For HfTi3N4 (Pmmm), the share of N replaced by P is sought at which the distance to the site's neighbours comes to 2.28 Å (within 0.03 Å). The runs use PBEsol in VASP 6.6.1. Only the settings 0, 6.25, 12.5 and 25 % are available for runs.

A first run at 25 % yields 2.38 Å. Since the first run sat at one end of the range and came out too high, only the settings on the opposite side are left. 12.5 % is next and gives 2.37 Å. The last step went the right way but not far enough. The next run, at 6.25 %, gives 2.34 Å. Right direction, too short a step. Going further, to 0 %, gives 2.18 Å. Result: no setting qualifies. The neighbours 0 % and 6.25 % bracket 2.28 Å without reaching the tolerance. 6.25 % is nearer, with 2.34 Å. On a straight line between them, 2.28 Å is reached at about 3.9 %.